This section searches 14 crystals that contain bismuth for a formation energy of −0.3493 eV/atom, within 0.0700 eV/atom. Each candidate is calculated in turn with vdW-DF-cx in SIESTA. The table shows the mean nearest-neighbour distance for each candidate. These values were obtained in earlier calculations.

```
candidate           mean nearest-neighbour distance (Å)
Li2CuBi (Heusler)                                2.7898
TaPb2BiO6 (Pmm2)                                 2.1015
Ge2BiSbSe5 (R3m)                                 2.7980
GeBiSbTe4 (I-4m2)                                3.0276
BiPTe (P3m1)                                     2.8636
LuBi (rock salt)                                 3.0773
LiBiO3 (R-3)                                     2.1201
BiSbTe (P3m1)                                    3.0642
Ga2In2BiAs3 (P3m1)                               2.6152
FeRuBi2O6 (C2/m)                                 2.0403
CoAgBi4 (P2_1/c)                                 2.6331
AlFeBi2O6 (C2/m)                                 2.0027
SrTiNi2Bi2 (R3m)                                 2.5832
AlRuBi2O6 (P4/mmm)                               2.0659
```

Within crystals that contain bismuth, the formation energy is mostly higher where the mean nearest-neighbour distance is larger. This rule from earlier results directs the search.

The first candidate is TaPb2BiO6. Its formation energy comes out as −1.8264 eV/atom. The value is below the target. The next candidate should have a larger mean nearest-neighbour distance. BiPTe has 2.8636 Å, and it gives 0.0690 eV/atom. By a straight line through the last two points, the target lies near a mean nearest-neighbour distance of 2.6954 Å. Of the candidates left, CoAgBi4 is closest, with 2.6331 Å. It yields 0.1825 eV/atom. CoAgBi4 does not follow the rule of thumb. Its result lies further from the target. Clearly the mean nearest-neighbour distance is not the whole story, and the search continues. Since the value is too high, we look for a smaller mean nearest-neighbour distance. LiBiO3, at 2.1201 Å, gives −1.2479 eV/atom. This result is too low. A crystal with a larger mean nearest-neighbour distance is therefore next. This is Ga2In2BiAs3, with a mean nearest-neighbour distance of 2.6152 Å. It gives −0.0971 eV/atom. A straight line through the last two results puts the target at a mean nearest-neighbour distance of about 2.5067 Å. Among the remaining candidates, SrTiNi2Bi2 comes nearest, at 2.5832 Å. It gives −0.3577 eV/atom. This is within the tolerance. This crystal is the one sought.